Tuning the density of InCu2Au (F-43m) by pressure

Which pressure gives InCu2Au (F-43m) a density of 13.2 g/cm³, within 0.1 g/cm³? Runs with PBEsol+D3(BJ) in GPAW settle it. Only 0, 4, 8, 12 and 16 GPa are available as settings for the runs.

At 0 GPa, the first result is 12.3 g/cm³.

The value so far is too low. Since pressure raises the density, the next setting is 4 GPa, which gives 12.6 g/cm³.

From a straight line through the last two points, the target lies at about 12.0 GPa. At 12 GPa, the nearest available setting, the run gives 13.2 g/cm³.

The result is close enough to 13.2 g/cm³, and the search ends here.